How the biaxial strain in the (001) plane controls the volume per atom of CdSiP2 (I-42d)

The question here is at which biaxial strain in the (001) plane the volume per atom of CdSiP2 (I-42d) reaches 20.976 Å³, within 0.020 Å³, and we answer it with r2SCAN calculations in the unnamed plane-wave code. Now, runs can be done at -1.5, -0.75, 0, +0.75 and +1.5 %, but not at any other setting.

First we try 0 %. That gives 21.242 Å³. What we have so far is too high. Physics helps here: stretching a crystal usually gives it more volume. Following that, the next setting is -0.75 %, and it gives 21.113 Å³. The linear estimate from the last two runs is about -1.55 %. We take -1.5 %, as close as we can get, which gives 20.978 Å³. This lands close enough to 20.976 Å³, so we are done after three runs.

If you want the whole sequence at a glance, every run so far is in the table below, in the order it was made.

```
strain (%)  volume per atom (Å³)
0                         21.242
-0.75                     21.113
-1.5                      20.978
```